Finding the biaxial strain in the (001) plane that gives SnO2 (rutile) a chosen density

For SnO2 (rutile), we search for the biaxial strain in the (001) plane that brings the density to 6.49 g/cm³, accepting any result within 0.01 g/cm³. All runs use MACE-MPA-0 in MACE. Runs are available at 0, +1, +2 and +3 % and at no other settings.

At 0 %, the starting point, the calculation yields 6.66 g/cm³.

The value obtained so far is too high. Since stretching a crystal usually lowers its density, the next run uses +2 %, which gives 6.49 g/cm³. This is within the tolerance, so the search is complete.